**Finding the number of layers at which SnS2 (CdI2 type) has the wanted band gap**

At which number of layers does SnS2 (CdI2 type) reach a band gap of 1.57 eV, within 0.01 eV? We settle this with PBE+D3(BJ) calculations done in Quantum ESPRESSO 7.5. The setup allows runs at 1, 2, 3 and 4 layers only, and nothing in between.

The search begins at 3 layers, with a result of 1.47 eV. That is too low, and one run does not tell us which way to go, so we made a second run at 4 layers. It gives 1.40 eV.

The direction was wrong. On the other side, at 1 layer, the result is 1.57 eV. This is within the tolerance. The search ends at 1 layer, with 1.57 eV, after three runs in total.

All runs mentioned above appear in the table below, in the same order in which they were made.

```
layers  band gap (eV)
3                1.47
4                1.40
1                1.57
```